**The strain normal to the plane of Cu3AuSn4 (C2) as a function of biaxial strain in the (001) plane**

At what biaxial strain in the (001) plane would the strain normal to the plane of Cu3AuSn4 (C2) reach 1.2 %, within 0.1 %? Calculations with PET-MAD-S 1.6 in UPET were used to find out. Only a fixed set of settings was available for the simulations: -1, -0.5, +0.5 and +1 %.

Starting at +1 %, the calculation returned -1.2 %.

With the current value too low, the search drew on a basic fact: a crystal that is stretched in a plane usually gets thinner across it. Following it, the next run was made at -0.5 % and gave 0.5 %.

A linear estimate from the last two runs put the target near -1.12 %, so the run was made at -1 %, the closest setting available. It gave 1.1 %.

This result fell within the tolerance, so no further runs were needed. In all, the search took three runs.